The question here is which of 10 crystals of three elements reaches a minimum optical phonon frequency of 85.07 cm⁻¹, give or take 5.00 cm⁻¹. We calculated the minimum optical phonon frequency one candidate at a time, using LDA in VASP.

The table below lists the volume per atom of each candidate, taken from earlier calculations.

```
candidate,volume per atom (Å³)
BaMg2Bi2 (P-3m1),32.51
NbCo2Ir (P4/mmm),12.43
ScVSi2 (Pmn2_1),14.71
Sc2GaN3 (I4/mmm),10.44
LaInCu2 (Heusler),18.84
YAl3O6 (R3),9.38
La2SO2 (P-3m1),18.81
AlAgTe2 (I-42d),29.15
TiAlRu2 (P4/mmm),13.39
TiTaCo6 (P4/mmm),10.95
```

Our choice was guided by earlier results for crystals of three elements, where those with a larger volume per atom mostly have a lower minimum optical phonon frequency.

We started with TiTaCo6, which gives 146.21 cm⁻¹.

This is too high, so next we tried a crystal with a larger volume per atom: LaInCu2, whose volume per atom is 18.84 Å³. It gives 86.10 cm⁻¹.

That is close enough, so this is the one.